Which of 12 crystals of two elements has a maximum zone-centre phonon frequency without LO shift of 482 cm⁻¹, within a tolerance of 10 cm⁻¹? To answer this, the maximum zone-centre phonon frequency without LO shift is computed for each candidate in turn with optPBE-vdW in VASP. For all candidates, the mean atomic mass is available beforehand and appears in the table that follows.

| candidate | mean atomic mass (u) |
|---|---|
| FeNi (P4/mmm) | 57.27 |
| PbS2 (Fd-3m) | 90.44 |
| Al3Pd2 (P-3m1) | 58.76 |
| MnIn2 (P4/mmm) | 94.86 |
| BN (wurtzite) | 12.41 |
| ZrN (rock salt) | 52.62 |
| TaW (Fd-3m) | 182.39 |
| TaS2 (R3m) | 81.69 |
| SnS2 (Fd-3m) | 60.94 |
| Al3Ru2 (P-3m1) | 56.62 |
| GaAs (zinc blende) | 72.32 |
| AlS (P6_3/mmc) | 29.52 |

Among crystals of two elements, previous calculations indicate that a higher mean atomic mass generally accompanies a lower maximum zone-centre phonon frequency without LO shift. The search is directed accordingly.

The first calculation concerns MnIn2 and yields a maximum zone-centre phonon frequency without LO shift of 226 cm⁻¹. As the result is too low, ZrN is chosen next, its mean atomic mass of 52.62 u being lower. It produces 476 cm⁻¹. The result matches the target of 482 cm⁻¹, so this crystal is the one sought, found after two runs.